Screening crystals that contain barium for a chosen density of states near the Fermi level

Which of 12 crystals that contain barium has a density of states near the Fermi level of 0.16 states/eV per atom, within 0.04 states/eV per atom? The density of states near the Fermi level is calculated with PBE in VASP, one candidate at a time.

Earlier calculations give the volume per atom of each candidate:

| candidate | structure | volume per atom (Å³) |
|---|---|---|
| BaBiO3 | cubic perovskite | 17.285 |
| BaCr2As2 | I4/mmm | 22.003 |
| Ba3NiP2O | P4/mmm | 29.739 |
| BaPd5 | P6/mmm | 19.787 |
| Ba6LiSc | P-6m2 | 51.144 |
| BaCaHg2O4 | P4/mmm | 17.315 |
| Ba2RuO4 | I4/mmm | 15.698 |
| Ba2NbRuO6 | P4/mmm | 13.716 |
| BaIn4Sn3 | P4/mmm | 32.473 |
| Ba3La2Bi3 | P-4m2 | 41.712 |
| BaAlGe | P-6m2 | 28.676 |
| BaZn4Si3 | P4/mmm | 19.370 |

For crystals that contain barium, earlier results link a larger volume per atom to a higher density of states near the Fermi level in most cases, which guides the choice of candidate.

For BaAlGe, the first candidate, the density of states near the Fermi level is 0.55 states/eV per atom.

This is more than the target, which points toward a smaller volume per atom. BaZn4Si3, with 19.370 Å³, gives 0.23 states/eV per atom.

By a straight line through the last two points, the target lies at a volume per atom near 17.334 Å³. The closest candidate left, BaCaHg2O4 at 17.315 Å³, yields 0.14 states/eV per atom.

The search therefore ends here with the crystal sought.